**Searching among crystals of space group Fm-3m that contain fluorine for a given electronic permittivity**

Among 12 crystals of space group Fm-3m that contain fluorine, the aim was to find one with an electronic permittivity of 2.58, within 0.03. Each candidate was calculated separately with PBE in VASP.

The following table gives the minimum direct gap of the candidates, which had been calculated earlier.

| candidate | minimum direct gap (eV) |
|---|---|
| Rb2NiF6 | 1.735 |
| Na2NiF6 | 1.524 |
| Cs2NiF6 | 1.780 |
| Rb2SiF6 | 6.985 |
| Cs2GaAgF6 | 2.663 |
| RbKMg2F6 | 6.918 |
| CsRbCd2F6 | 3.191 |
| K2NiF6 | 1.677 |
| KNaZn2F6 | 3.428 |
| Cs2SiF6 | 6.897 |
| Cs2PbF6 | 3.737 |
| K2SiF6 | 7.198 |

Earlier results showed a trend for crystals of space group Fm-3m that contain fluorine: those with a larger minimum direct gap mostly had a lower electronic permittivity. This guided which candidate was tried. I started with Cs2NiF6, which gave 2.27. To bring the value up, a candidate with a smaller minimum direct gap was needed. The choice was Na2NiF6, at 1.524 eV, and its result was 2.57. This matched the target of 2.58, and the search was stopped.